# SnSe2 (CdI2 type): minimum direct gap against strain along [1-100] under uniaxial stress

Calculations with G0W0@PBE in VASP are used to find a suitable strain along [1-100] under uniaxial stress for SnSe2 (CdI2 type). The target is a minimum direct gap of 1.126 eV. The tolerance is 0.030 eV. PBE+D3(BJ) was used for an earlier relaxation of the crystal structures. Only the settings -3, -1.5, 0, +1.5 and +3 % are available for runs.

A first calculation is made at 0 %. It returns 1.307 eV. The target is lower than this result. A second point is needed to find the direction. At -3 %, the value is 1.609 eV. The last two results define a straight line. This line meets the target at about +1.8 %. The next run uses the nearest setting, +1.5 %, and gives 1.125 eV. The result matches the target of 1.126 eV within the tolerance. No further runs are needed.